Finding a crystal with a wanted bulk modulus among crystals that contain indium

This search goes through 10 crystals that contain indium looking for a bulk modulus of 182.27 GPa within 5.00 GPa. The bulk modulus of each candidate comes from a separate PET-MAD-S 1.6 calculation in UPET.

From earlier calculations, the formation energy of every candidate is already known:

| candidate | formation energy (eV/atom) |
|---|---|
| YScIn2N4 (Pmmm) | -0.9971 |
| YSc4InN6 (C2/m) | -1.7789 |
| Ga2In3SbAsP3 (Pm) | -0.3257 |
| Al2Ga3InAs4N2 (Cm) | -0.4636 |
| YSc2InN4 (P4mm) | -1.5580 |
| In2AuSn2Sb (R3m) | -0.0235 |
| In5Sb3PN (R3m) | -0.0060 |
| In8Sb3As5 (Pm) | -0.3047 |
| Sc6AlInN8 (Cm) | -1.8012 |
| AlIn4Sb2As3 (Cm) | -0.3296 |

Among crystals that contain indium, a higher formation energy has mostly gone with a lower bulk modulus in earlier results, and the search uses this to choose candidates.

To begin, we calculate In5Sb3PN and obtain 51.31 GPa.

We need to go up, so we try YSc2InN4, whose formation energy of -1.5580 eV/atom is lower. The calculation gives 168.87 GPa.

From the last two results, a linear estimate gives a formation energy of about -1.7349 eV/atom. YSc4InN6, at -1.7789 eV/atom, is the closest remaining candidate, and the calculation gives 181.74 GPa.

This is the crystal we were looking for, and the search ends here.